At which biaxial strain in the (0001) plane does the volume per atom of GaSe (R3m) reach 25.09 Å³, within 0.04 Å³? Calculations with MACE-MPA-0+D3(BJ) in MACE answer this. Runs are possible only at -0.75, 0, +0.75 and +1.5 %.

At 0 %, the first run yields 24.58 Å³. The current value is too low. The next setting follows from physics, because stretching a crystal usually gives it more volume. We choose +0.75 %. It yields 24.85 Å³.

Drawing a straight line through the last two results gives about +1.42 %. The nearest setting we can use is +1.5 %. There the value is 25.11 Å³. This is within the tolerance of the target, 25.09 Å³. The search ends here, after three runs.